At which pressure does the band gap of Al4GaIn3O12 (R3) come to 2.917 eV, within 0.020 eV? Runs with PBE in SIESTA were made to find out. The crystal structures had been relaxed with PBEsol beforehand. Only the settings 0, 5, 10 and 20 GPa were available for the runs.

The first run, at 0 GPa, gave 2.797 eV. With the first run already at the end of the available settings and its result too low, only one side was left to search. The run at 10 GPa followed and gave 3.043 eV. From the last two runs, a linear estimate pointed to about 4.9 GPa. At 5 GPa, the nearest setting available, the result was 2.929 eV. That met the target of 2.917 eV within the tolerance, so the search stopped.

A record of all runs, in the order in which they were performed, is given below.

```
pressure (GPa)  band gap (eV)
0                       2.797
10                      3.043
5                       2.929
```